ZrHfCl8 (P2): the formation energy as a function of the share of Cl replaced by Br

The aim is to find the share of Cl replaced by Br at which ZrHfCl8 (P2) has a formation energy of −1.7372 eV/atom, to within 0.0200 eV/atom. Each run uses PBE+D3(BJ) in GPAW. Calculations are available only at 0, 37.5, 50, 87.5 and 100 %.

Starting at 0 %, the calculation returns −1.9553 eV/atom. A value too low at the extreme setting leaves settings on one side only. Of these, 37.5 % comes next. Its result is −1.8388 eV/atom. A straight line through the last two runs reaches the target at about 70 %. The nearest available setting is 87.5 %, which gives −1.6881 eV/atom. With the target between the values at 37.5 % and 87.5 %, the search moves to 50 %, which gives −1.8020 eV/atom. The search ends without a match. Settings 50 % and 87.5 % are neighbours, and their results bracket the target of −1.7372 eV/atom. Neither is within the tolerance. The nearest result is −1.6881 eV/atom, from 87.5 %. Linear interpolation places the target at about 71 %.